The goal is to find, among 13 crystals that contain zinc, a crystal with a volume per atom of 16.121 Å³. A deviation of 0.700 Å³ is accepted. The volume per atom of each candidate is computed separately with PET-MAD-S 1.6 in UPET.

The table below lists the mean atomic mass of each candidate, which is already known.

<table>
<tr><th>candidate</th><th>structure</th><th>mean atomic mass (u)</th></tr>
<tr><td>CaZn5</td><td>F-43m</td><td>61.2</td></tr>
<tr><td>MgZnO2</td><td>Pmc2_1</td><td>30.4</td></tr>
<tr><td>Zn2CdHg3S6</td><td>P3m1</td><td>86.4</td></tr>
<tr><td>Zn4Hg4Te4Se3S</td><td>Pm</td><td>115.2</td></tr>
<tr><td>ZnCd3SeS3</td><td>P3m1</td><td>72.2</td></tr>
<tr><td>Zn4HgSe2S3</td><td>Cm</td><td>71.6</td></tr>
<tr><td>ZnSe2C2</td><td>Pc</td><td>49.5</td></tr>
<tr><td>TiZn2AuPd4</td><td>R-3m</td><td>100.2</td></tr>
<tr><td>Mg2Zn2Te3S</td><td>Pmm2</td><td>74.3</td></tr>
<tr><td>MgZn4S5</td><td>I-4</td><td>44.6</td></tr>
<tr><td>CaZnSeS</td><td>R3m</td><td>54.1</td></tr>
<tr><td>Zn6Te5S</td><td>P-4m2</td><td>88.5</td></tr>
<tr><td>Zn2Ga2CdGeO8</td><td>Cm</td><td>41.7</td></tr>
</table>

The choice of candidates follows a trend seen in earlier results for crystals that contain zinc. In these, a higher mean atomic mass usually comes with a larger volume per atom.

First, MgZnO2 is calculated. The result is 11.804 Å³.

The result falls short of the target. So we choose ZnSe2C2, whose mean atomic mass is higher at 49.5 u. Its result is 15.749 Å³.

The tolerance is met by this crystal. The search took two runs in total.